# Strain along [0001] under uniaxial stress as a handle on the transverse strain of CaLu2ZrCu4 (R-3m)

The goal is to find the strain along [0001] under uniaxial stress at which the transverse strain for CaLu2ZrCu4 (R-3m) comes to 0.20 %, within 0.03 %. I ran MACE-MPA-0 calculations in MACE 0.3.16 at several settings. Keep in mind that runs are only possible at -1.5, -0.75, +0.75 and +1.5 %, so the answer has to be one of those settings.

The first setting tried is +1.5 %, which gives −0.34 %.

The current value is too low, and a crystal that is stretched in one direction usually shrinks across it. That makes −0.75 % the sensible next step. It gave 0.18 %. That sits within the tolerance of the target, so no further runs are needed. Total: two runs.